We want to know the biaxial strain in the (001) plane for which the strain normal to the plane of FeHSe2 (Pnnm) comes to -0.520 % within 0.100 %. Calculations with PET-OMat-S, carried out in UPET, will tell us. You are limited to the settings -2, -1, +1 and +2 %, and no runs can be made at values in between.

At +2 %, where we start, the calculation gives -1.175 %. Since the value is too low and a crystal that is stretched in a plane usually gets thinner across it, there is no need to test settings on the other side. The next run, at -1 %, produces 0.692 %. The linear estimate based on the last two runs is about +0.9 %. Since +1 % is the nearest setting we have, we run there and find -0.569 %. This lies within the tolerance of the target, so the search ends here.